Which biaxial strain in the (100) plane brings the minimum direct gap of SiO2 (rutile) to 5.13 eV, within 0.02 eV, was established by successive PBEsol calculations with the unnamed code. Only the settings -1, -0.5, 0, +0.5 and +1 % can be examined, as the runs are restricted to these values.

At +0.5 %, the initial run yields 5.24 eV. This is too high, and a single run does not show in which direction to move, so a second calculation is made at −0.5 %. It gives 5.47 eV. A linear estimate based on the two most recent runs places the target near +0.98 %, so the next calculation is made at +1 %, the closest available setting. It yields 5.13 eV. This lies within the tolerance, and the search ended there.